# Dependence of the density of LaN (rock salt) on pressure

The aim is to find the pressure for which LaN (rock salt) has a density of 7.157 g/cm³, to within 0.020 g/cm³. Calculations with revTPSS, carried out in VASP, serve this purpose. Results can be obtained at 0, 3, 6 and 9 GPa, and at no other settings.

A first calculation is carried out at 0 GPa and returns 6.865 g/cm³.

It is known that pressure raises the density. As the value at this stage is too low, the search proceeds to 6 GPa, which gives 7.163 g/cm³.

The result is therefore close enough to the target of 7.157 g/cm³, and the search ends after two runs.